Our task concerns CdZnS2 (P-4m2). We look for the pressure at which its mean nearest-neighbour distance is 2.363 Å, within 0.001 Å. The calculations use PET-MAD-S 1.6+D3(BJ) and run in UPET. Only the following settings can be chosen for a run: 0, 0.5, 1 and 2 GPa.

First we try 0 GPa. We obtain 2.385 Å.

The current value is too high. Here the physics helps, since pressure usually brings the atoms closer together. The next setting is therefore 1 GPa. It gives 2.373 Å.

From the last two runs, a linear estimate gives about 1.83 GPa. The nearest available setting is 2 GPa. It yields 2.363 Å.

We have hit the target within the tolerance. The search is over.